Which share of Sc replaced by Ga gives ScInN2 (R-3m) a lattice parameter a of 3.25 Å, to within 0.01 Å? Calculations with PBEsol in VASP are used to find out. Consider only 0, 33.3, 66.7 and 100 %, since runs at any other setting are not possible here.

At 33.3 %, the calculation yields 3.21 Å. The result falls short of the target. With only one run the direction is unknown, so we calculate at 66.7 % as well and obtain 3.17 Å. Wrong direction. We try 0 % instead, which gives 3.25 Å. The tolerance is satisfied, and the search is complete.